To find which of 13 films with (11-20) faces reaches a surface energy of 1.34 J/m² within 0.10 J/m², candidates are calculated in turn with PET-MAD-S 1.6 in UPET 0.3.1.

The table below gives the mean nearest-neighbour distance of each candidate, taken from earlier calculations.

```
candidate          crystal structure   film  mean nearest-neighbour distance (Å)
AlIn4Sb3N2(11-20)                R3m  4.1 Å                                2.317
AlCu(11-20)                     R-3m  8.2 Å                                2.526
AuPdSn2(11-20)                 P-3m1  8.4 Å                                2.711
NbN(11-20)                   WC type  8.9 Å                                2.155
Cd2SeS(11-20)                   P3m1  8.4 Å                                2.520
ZnGeN2(11-20)                    R3m  8.1 Å                                1.841
ZrWC(11-20)                     P3m1  4.7 Å                                2.095
Mg3ZnSe4(11-20)                 R-3m  7.6 Å                                2.505
Ga3InSb4(11-20)                  R3m  8.9 Å                                2.665
Ga5As2P3(11-20)                  R3m  4.0 Å                                2.323
HfMoN2(11-20)                  P-6m2  5.9 Å                                2.092
AlAgTe2(11-20)                  P3m1  8.8 Å                                2.619
BeGeAs2(11-20)                   R3m  7.6 Å                                2.276
```

The search is guided by a trend seen in earlier results for films with (11-20) faces, where a larger mean nearest-neighbour distance mostly comes with a lower surface energy.

Starting with AuPdSn2(11-20), we obtain 0.90 J/m².

To raise the value toward the target, we move to a smaller mean nearest-neighbour distance with AlAgTe2(11-20), whose mean nearest-neighbour distance is 2.619 Å. Its result is 0.10 J/m².

The result for AlAgTe2(11-20) went in the opposite direction to what the rule of thumb suggests, so the mean nearest-neighbour distance is not the whole story. We go on with the search. To raise the value toward the target, we move to a smaller mean nearest-neighbour distance with Ga5As2P3(11-20), whose mean nearest-neighbour distance is 2.323 Å. Its result is 0.63 J/m².

A straight line through the last two results puts the target at a mean nearest-neighbour distance of about 1.926 Å. Of the candidates left, ZnGeN2(11-20) (1.841 Å) comes nearest, and it gave 1.39 J/m².

This is the crystal the search was looking for, so no further candidates need to be checked.